### Finding the biaxial strain in the (001) plane that gives Zn2SeS (P-4m2) a chosen density

Target: a density of 4.906 g/cm³ for Zn2SeS (P-4m2), within 0.007 g/cm³, reached by adjusting the biaxial strain in the (001) plane. Method: LDA, in CP2K. The possible settings for a run are limited to 0, +1.5, +3 and +4.5 %, so the answer has to be found among these values.

Run 1 is made at 0 %. It gives 4.965 g/cm³.

So far the result is too high. It is known that stretching a crystal usually lowers its density. The search therefore continues with +1.5 %, and the calculation returns 4.910 g/cm³.

The deviation from the target is now within the tolerance. The search therefore ends after two runs.